The candidates are 13 films that contain nitrogen, and the target is an ionisation energy of 3.50 eV, within 0.10 eV. Calculations with r2SCAN in VASP treat them one at a time. The table below lists the band gap of every candidate, taken from earlier calculations.

```
candidate         crystal structure    film  band gap (eV)
Ga3AlN4(010)                     Cm   6.3 Å            2.4
AlB2N3(010)                      Cc   8.0 Å            3.0
ZnSiN2(100)                  Pna2_1  10.5 Å            2.4
Ca2BrN(11-20)                  R-3m   3.7 Å            1.4
Sc5GaN6(010)                   C2/m  14.1 Å            0.9
AlN(10-10)                 wurtzite  13.5 Å            3.2
Li4HN(001)                   I4_1/a   7.4 Å            1.2
Al2InPN2(11-20)                P3m1   5.2 Å            0.8
Al3GaP2N2(11-20)               P3m1   8.7 Å            1.4
Na3PN2O6(010)                  Imm2   5.2 Å            2.9
ScBN2(11-20)                   P3m1   6.1 Å            1.5
Sc4AlN5(010)                   Immm   6.6 Å            0.9
Hf2N2O(101)                  I4/mmm  11.2 Å            2.8
```

Within films that contain nitrogen, those with a larger band gap have mostly shown a higher ionisation energy in earlier results, and the selection follows this rule. First, ZnSiN2(100) is calculated, giving an ionisation energy of 5.65 eV. A value that is too high calls for a smaller band gap, so Sc5GaN6(010), whose band gap is 0.9 eV, is calculated next, giving 3.55 eV. With this result the crystal sought is found, and no further candidates are examined.